Which of 12 single layers has an electron affinity of 5.717 eV, within 0.100 eV? The electron affinity is calculated for one candidate at a time, with RPBE in SIESTA 5.4.2. The table lists the candidates with their band gap. The values come from earlier calculations.

```
candidate     band gap (eV)
Bi2As4Te3Se6          0.702
Sn2Se3S               0.862
SnS                   1.208
BP                    0.956
MoTe2                 0.960
CrBr3                 1.448
SnO                   2.917
SnSe                  1.025
CdPb3O4               2.264
Zr2Se3S               0.680
CrCl3                 1.684
CoCl2                 0.419
```

Earlier results for single layers show that those with a larger band gap mostly have a smaller electron affinity. This trend guided the choice of candidates.

1. The search starts with CdPb3O4. The result is 1.601 eV.
2. The result is too low. The next crystal, CoCl2, has a smaller band gap of 0.419 eV. It yields 5.699 eV.

The crystal meets the condition. The search took two runs.